The target was an in-plane stress of 1.95 GPa for Si5Sn (I-4m2), with a tolerance of 0.40 GPa, and the setting to find was the biaxial strain in the (001) plane. All runs used LDA in VASP 6.6.1. Runs were possible at -3, -1.5, +1.5 and +3 % and at no other settings.

I started at +3 %, which gave 3.85 GPa.

Since more stretching needs more tensile stress and the current value was too high, the next run went to +1.5 %. That run gave 2.07 GPa.

That was within the tolerance of the target, so the search stopped there.